### The volume per atom of ZnO (zinc blende) as a function of share of Zn replaced by Mg, with a search for a target value

Using rigid-ion Morse in LAMMPS, I searched for the share of Zn replaced by Mg that gives ZnO (zinc blende) a volume per atom of 11.780 Å³, within 0.020 Å³. Runs were possible only at 0, 25, 50, 75 and 100 %, so the answer is limited to these settings.

I start at 50 %, which gives 11.883 Å³.
The value is too high. With only one run the direction is unknown, so I try 100 % next, which gives 12.125 Å³.
A linear estimate gives about 29 %. The nearest setting to that is 25 %, where the result is 11.769 Å³.
It meets the target of 11.780 Å³ within the tolerance, so I made no further runs.